### Finding the biaxial strain in the (0001) plane that gives AlAgSeS (R3m) a chosen density

At what biaxial strain in the (0001) plane does the density of AlAgSeS (R3m) reach 4.08 g/cm³, within 0.01 g/cm³? We answer this with calculations using PBE in VASP. Only the following settings are available for runs: -3, -1.5, 0, +1.5 and +3 %.

At -1.5 %, the starting point, the result is 4.30 g/cm³. The value so far is too high. Since stretching a crystal usually lowers its density, the next setting should be 0 %. The run at 0 % gives 4.23 g/cm³. The linear estimate from the last two runs is about +3.2 %. The nearest setting we can use is +3 %, and it yields 4.08 g/cm³. Since this is within the tolerance, the search is finished after three runs.